### Finding the biaxial strain in the (0001) plane that gives SiC (wurtzite) a chosen band gap

The question is what biaxial strain in the (0001) plane brings the band gap of SiC (wurtzite) to 3.188 eV, give or take 0.006 eV. It is settled by TASK calculations in GPAW. Before these calculations, each structure was relaxed using PBE. Calculations are limited to 0, +1, +2 and +3 %.

The search begins at 0 %, which gives 3.068 eV. +1 % comes next and gives 3.185 eV. The opening run, made at the end of the range, came out too low, which left only one direction to search. The result is within the tolerance. The search is complete after two runs.